Among 13 crystals that contain magnesium, one with a band gap of 3.597 eV, within 0.300 eV, is wanted. Calculations with HSE06@PBE in GPAW treat one candidate at a time. The crystal structures had been relaxed beforehand with a different method, PBEsol. The following table gives the known mean atomic mass of each candidate.

```
candidate     structure  mean atomic mass (u)
MgAg2SiTe4        I-42m                  97.3
MgAl2Ga2CdO8       Imm2                  32.7
NaMgF3             Cmcm                  20.9
Mg3ZnGe2O8        P-3m1                  29.4
Mg3ZnO4           P-6m2                  25.3
MgZn2Cd3S6         P3m1                  57.1
MgAg2SiTe4          I-4                  97.3
MgHfAl2O6        P4/mmm                  35.3
SrMgF4             R-3m                  31.3
Mg2ZnCdTe4           Pm                  92.1
MgZn2Cd2O5           Cm                  46.0
Mg3Zn2CdO6           P1                  34.3
MgCd3Se2S2         Amm2                  72.9
```

Among crystals that contain magnesium, a higher mean atomic mass has in earlier results mostly gone together with a smaller band gap. The search draws on this tendency.

The first candidate is Mg2ZnCdTe4. Its band gap comes out as 2.096 eV.

The value lies below the target. A lower mean atomic mass is called for, and MgZn2Cd3S6, at 57.1 u, gives 2.439 eV.

Too low a result points to a crystal with a lower mean atomic mass. The choice is MgZn2Cd2O5, with 46.0 u. It yields 2.010 eV.

The result for MgZn2Cd2O5 moved away from the target, against the rule of thumb. The mean atomic mass is evidently not all that counts. The search continues. The next candidate, Mg3ZnO4, has a lower mean atomic mass of 25.3 u, since the last result was too low. It gives 4.150 eV.

A straight line through the last two results puts the target at a mean atomic mass of about 30.6 u. Among the remaining candidates, SrMgF4 comes nearest with 31.3 u, and it gives 8.088 eV.

For SrMgF4, the value moved the wrong way. So the mean atomic mass does not decide the matter alone. The search proceeds. The next candidate, MgHfAl2O6, has a higher mean atomic mass of 35.3 u, since the last result was too high. It gives 3.747 eV.

The result falls within the tolerance around the target. This crystal is therefore the one looked for, found after six runs.